Runs with PBEsol in GPAW are used to find the pressure at which CuAg2Sn (Pmn2_1) has a lattice parameter c of 5.827 Å, to within 0.010 Å. Calculations are available only at the following settings: 0, 5, 10, 15 and 20 GPa.

A first calculation at 20 GPa gives 5.566 Å. The next run uses 15 GPa and gives 5.618 Å. This choice follows from the value so far being too low, since pressure usually shortens the lattice parameters. A straight line through the last two runs reaches the target at about -5.1 GPa. The nearest available setting is 0 GPa, which gives 5.823 Å. This value is acceptable, being within the tolerance, and the search concludes with three runs in all.